Screening of films that contain aluminium for a set surface energy

This search looks among 14 films that contain aluminium for a surface energy of 1.73 J/m², within 0.03 J/m², calculating one candidate at a time with EAM in LAMMPS 22 Jul 2025. Each candidate's mean nearest-neighbour distance, known from earlier calculations, is given in the following table.

```
candidate,crystal structure,film,mean nearest-neighbour distance (Å)
TiAl2(100),Cmmm,5.9 Å,2.79
AlCo(110),CsCl type,9.9 Å,2.40
Al3Ni(010),C2/m,8.3 Å,2.57
TiAl(101),P4/mmm,13.9 Å,2.81
Ti2AlCu(110),Pmmm,7.0 Å,2.76
Al2CuAg2(001),C2/m,13.9 Å,2.76
TiAl2CoPt2(010),Amm2,5.8 Å,2.65
Al3Ni2(0001),R-3m,9.9 Å,2.50
TiTaAl8(110),P2/m,5.1 Å,2.70
AlCuAg2(11-20),P3m1,5.7 Å,2.64
Al2CuAg(110),P4mm,9.9 Å,2.70
AlNi(11-20),R-3m,8.1 Å,2.47
AlCu(11-20),WC type,9.7 Å,2.55
Al2Ni(100),C2/m,6.3 Å,2.56
```

Earlier results for films that contain aluminium show that those with a larger mean nearest-neighbour distance mostly have a lower surface energy, and this guides the choice.

TiAl2CoPt2(010) is the first candidate. Its surface energy is 1.67 J/m². AlCuAg2(11-20) follows, as its mean nearest-neighbour distance of 2.64 Å is smaller and the last result was too low. The result is 1.21 J/m². AlCuAg2(11-20) moved the result away from the target. Mean nearest-neighbour distance is evidently not the only factor, and the search continues. Since the result is too low, Al3Ni2(0001) is chosen for its smaller mean nearest-neighbour distance (2.50 Å). It gives 1.20 J/m². Against the rule of thumb, Al3Ni2(0001) lies further from the target, which shows that mean nearest-neighbour distance alone does not decide. The search continues. Since the result is too low, AlCo(110) is chosen for its smaller mean nearest-neighbour distance (2.40 Å). It gives 2.84 J/m². Using a straight line through the last two results, the target mean nearest-neighbour distance is about 2.47 Å. Among the remaining candidates AlNi(11-20) is closest, at 2.47 Å, and yields 1.72 J/m². With the target of 1.73 J/m² met within the tolerance, this crystal is the one that was looked for.